Which of 12 films that contain phosphorus has an ionisation energy of 5.248 eV within 0.030 eV? To answer this, the ionisation energy was calculated candidate by candidate using PBE in VASP.

The table below lists the mean nearest-neighbour distance of each candidate as known from earlier calculations.

```json
[
  {"candidate": "In2PN(11-20)", "crystal structure": "P3m1", "film": "7.8 Å", "mean nearest-neighbour distance (Å)": 2.23},
  {"candidate": "GaIn2As2P(11-20)", "crystal structure": "P3m1", "film": "6.3 Å", "mean nearest-neighbour distance (Å)": 2.53},
  {"candidate": "Al4InAs2P3(11-20)", "crystal structure": "R3m", "film": "8.0 Å", "mean nearest-neighbour distance (Å)": 2.39},
  {"candidate": "Mg2PBr(11-20)", "crystal structure": "R3m", "film": "8.5 Å", "mean nearest-neighbour distance (Å)": 2.48},
  {"candidate": "ZnGeP2(110)", "crystal structure": "I-42d", "film": "7.8 Å", "mean nearest-neighbour distance (Å)": 2.32},
  {"candidate": "In3As2P(11-20)", "crystal structure": "P3m1", "film": "8.6 Å", "mean nearest-neighbour distance (Å)": 2.61},
  {"candidate": "GaIn4As3P2(100)", "crystal structure": "Imm2", "film": "4.2 Å", "mean nearest-neighbour distance (Å)": 2.52},
  {"candidate": "GaInSbP(11-20)", "crystal structure": "R3m", "film": "6.4 Å", "mean nearest-neighbour distance (Å)": 2.54},
  {"candidate": "Al2AsP(11-20)", "crystal structure": "P3m1", "film": "6.0 Å", "mean nearest-neighbour distance (Å)": 2.37},
  {"candidate": "Ga2InAsP2(100)", "crystal structure": "Imm2", "film": "8.1 Å", "mean nearest-neighbour distance (Å)": 2.42},
  {"candidate": "Al5AsP4(11-20)", "crystal structure": "R3m", "film": "3.9 Å", "mean nearest-neighbour distance (Å)": 2.32},
  {"candidate": "SrCd2P2(0001)", "crystal structure": "–", "film": "15 Å, Cd at the surface", "mean nearest-neighbour distance (Å)": 2.73}
]
```

For films that contain phosphorus, earlier results indicate that the ionisation energy tends to be lower when the mean nearest-neighbour distance is larger. This was used to select the next candidate.

Starting with GaIn4As3P2(100), the ionisation energy comes out as 5.151 eV. The result is too low. The next candidate, Mg2PBr(11-20), has a smaller mean nearest-neighbour distance (2.48 Å) and gives 5.221 eV. The result matches the target of 5.248 eV within the tolerance, so this is the crystal sought.